For Si2Ge3Sn (Imm2), the strain along [001] under uniaxial stress was sought at which the uniaxial stress equals -0.43 GPa to within 0.04 GPa, using SevenNet 0.13.0 with SevenNet-0. Runs can be carried out at -1, -0.5, +0.5 and +1 % and at no other settings.

An initial calculation at +1 % resulted in 0.47 GPa.
As the result is too high and more stretching needs more tensile stress, the search was moved accordingly. With -0.5 %, -0.22 GPa was obtained.
From a straight line through the last two points, the target is expected at approximately -0.96 %, so the nearest available setting, -1 %, was used next, giving -0.43 GPa.
The target of -0.43 GPa is thereby met within the tolerance, and the search was stopped.